Crystals that contain calcium: search for a prescribed Debye temperature

From a set of 13 crystals that contain calcium, a crystal with a Debye temperature of 243.3 K is sought, with a tolerance of 20.0 K. The Debye temperature is computed for one candidate at a time using PET-OMat-S in UPET. The known values of mean atomic mass for the candidates are given below.

```
candidate	mean atomic mass (u)
CaIn2Si2 (P4mm)	65.2
CaScGa8 (C2/m)	64.3
CaScBiTe2Se2 (P2/m)	101.0
Ca3TaO4 (Pm-3m)	45.6
SrCaTi2O6 (Fm-3m)	31.9
Ba2CaSi6 (P-3m1)	53.7
CaAl2C2 (P-3m1)	23.6
SrCaMg4Sb4 (P2/m)	71.2
CaGa2C2 (P2/m)	40.7
Ca3Ag3AsP2 (P-6)	64.5
CaLuScTe2Se2 (P2/m)	96.2
Ca2LiMg2B3N6 (Fmmm)	18.0
KCaF3 (cubic perovskite)	27.2
```

Earlier results for crystals that contain calcium show that those with a higher mean atomic mass mostly have a lower Debye temperature. This relation is used to guide the choice of candidates.

For Ca2LiMg2B3N6, the first crystal considered, the calculation gives 507.2 K.

Being above the target, this result points to a crystal with a higher mean atomic mass. Ba2CaSi6, whose mean atomic mass is 53.7 u, gives 342.9 K.

From the last two results, a linear estimate indicates a mean atomic mass of approximately 75.3 u. The next candidate is therefore SrCaMg4Sb4 (71.2 u), with the result 265.2 K.

As the result is too high, a candidate with a higher mean atomic mass is taken next. For CaLuScTe2Se2 (96.2 u), the calculation gives 229.9 K.

The value agrees with the target of 243.3 K within the tolerance, so this crystal is the one being looked for.